Screening elemental crystals for phonon-limited resistivity at 300 K

Which of 12 elemental crystals has a phonon-limited resistivity at 300 K of 6.5 μΩ cm, within 1.0 μΩ cm? The phonon-limited resistivity at 300 K is calculated with PBEsol in ABINIT 10.8.3, one candidate at a time.

For each candidate, the Drude plasma energy is known from earlier calculations:

```
candidate	Drude plasma energy (eV)
Re (fcc)	9.658
Cu (fcc)	9.034
Hf (hcp)	4.248
Zr (hcp)	4.143
Ti (fcc)	6.021
Ca (fcc)	4.101
Al (fcc)	12.454
W (bcc)	7.795
Au (fcc)	8.934
Rb (fcc)	3.792
Zr (fcc)	6.874
Al (hcp)	12.776
```

For elemental crystals, earlier results link the Drude plasma energy to the phonon-limited resistivity at 300 K: where the Drude plasma energy is higher, the phonon-limited resistivity at 300 K is mostly lower. The choice of candidates follows this.

1. Cu comes first and gives a phonon-limited resistivity at 300 K of 1.6 μΩ cm.
2. Too low, so the search moves to a lower Drude plasma energy. W, with 7.795 eV, gives 5.1 μΩ cm.
3. By a straight line through the two latest results, the target lies near a Drude plasma energy of 7.299 eV. The nearest remaining candidate is Zr (fcc), with 6.874 eV, which gives 28.8 μΩ cm.

Closest result: W, with 5.1 μΩ cm. According to the results and the search rule, the wanted Drude plasma energy lies between 6.874 eV and 7.795 eV. None of the untried candidates has a value there.